Which biaxial strain in the (001) plane gives AlGa5P6 (Cm) the minimum direct gap we want?

At which biaxial strain in the (001) plane does the minimum direct gap of AlGa5P6 (Cm) reach 0.9 eV, within 0.1 eV? I answer this with PBEsol calculations in ABINIT. You can choose among 0, +1.5, +3 and +4.5 %, since these are the settings at which runs can be done.

I begin with 0 %, which yields 1.4 eV. My first run already used a setting at one end of the range, and its value came out too high. That leaves only settings on one side, so I try +1.5 % next. It gives 1.2 eV. I keep going the same way, to +3 %, since the last step was right but too short. It yields 1.1 eV. I moved in the right direction but fell short, so the next run is at +4.5 %, further on. It gives 0.9 eV. The result lies within the tolerance, so I am done after four runs.

All runs from this section appear in the table below, in the same order as I made them.

| strain (%) | minimum direct gap (eV) |
|---|---|
| 0 | 1.4 |
| 1.5 | 1.2 |
| 3 | 1.1 |
| 4.5 | 0.9 |